Which of these 11 crystals that contain molybdenum has a bulk modulus of 270 GPa, within 7 GPa? We find out by running MACE-MPA-0 in MACE 0.3.16 on one candidate at a time. Earlier calculations tell us the volume per atom of all the candidates. Let us write them down.

| candidate | structure | volume per atom (Å³) |
|---|---|---|
| FePt2Mo | P4/mmm | 14.75 |
| TiCo3Pt3Mo | P-4m2 | 13.78 |
| WMo2Si5Ge | Cm | 13.82 |
| Mo2AsP | Pmm2 | 14.99 |
| TaCrMo2N4 | P3m1 | 9.97 |
| CoMoSi | half-Heusler | 14.32 |
| MoSiGe | P4mm | 14.50 |
| TiNbMo2 | P2/m | 16.44 |
| Fe3Mo3Sn2 | P-6m2 | 15.57 |
| Co2RuMo | P4/mmm | 12.55 |
| NbCrMo2N4 | P-3m1 | 9.88 |

Among crystals that contain molybdenum, a larger volume per atom mostly goes with a lower bulk modulus, judging by earlier results. That guides our choice here.

The first candidate is Fe3Mo3Sn2, which gives 118 GPa.

Too low. We move to a smaller volume per atom and take TaCrMo2N4, whose volume per atom is 9.97 Å³. It gives 357 GPa.

We take a linear estimate through the last two results: a volume per atom of about 12.01 Å³. The best match left is Co2RuMo, at 12.55 Å³, which gives 250 GPa.

We stop the search at this point. Every result so far, read together with the search rule, points to a volume per atom from 9.97 Å³ to 12.55 Å³. None of the remaining candidates sits in that interval. Of everything we computed, Co2RuMo comes closest with 250 GPa.